Searching crystals that contain indium for a given effective hole mass

Goal: an effective hole mass of 3.5 mₑ, with a tolerance of 0.1 mₑ. Candidates: 11 crystals that contain indium. Method: PBE in VASP, one crystal per run. Earlier calculations give the band gap of each candidate:

```
candidate	band gap (eV)
Sc2Al3InN6 (Amm2)	0.637
MgSc3HfIn3O12 (C2)	2.489
GaInCu2S4 (I-4)	0.321
Al3InN4 (P-6m2)	2.083
Al3In5N8 (P3m1)	0.342
AlGaIn2O6 (P-6m2)	1.609
AlGa4In3P8 (Pm)	1.002
Ga3InN4 (Cm)	0.852
Sc3InN4 (P-6m2)	1.183
Sc4AlInSb6 (Cm)	0.889
Sc2AlIn2BN6 (Cm)	1.325
```

Earlier results for crystals that contain indium show that a larger band gap mostly goes with a larger effective hole mass. This guides the choice.

To begin, AlGa4In3P8 was calculated. It gives 0.2 mₑ. The last result is below the target, so the search moves to a larger band gap. MgSc3HfIn3O12, with 2.489 eV, gives 3.5 mₑ. With this result, the crystal sought is identified.